## Exercise: adjusting the biaxial strain in the (001) plane to set the volume per atom of HfTiCN (P4/mmm)

We look for the biaxial strain in the (001) plane that brings the volume per atom of HfTiCN (P4/mmm) to 11.020 Å³, with a tolerance of 0.040 Å³, using MS2 calculations in VASP. The runs are restricted to -2, -1, 0, +1 and +2 %, and no other settings can be used.

The first run, at 0 %, gives 10.860 Å³.
Our value is too low. It is known that stretching a crystal usually gives it more volume, so the search continues with +2 %. This gives 11.212 Å³.
A straight line through the last two runs reaches the target at about +0.9 %. The nearest available setting is +1 %, which gives 11.036 Å³.
As this falls within the tolerance, we stop the search, having made three runs in total.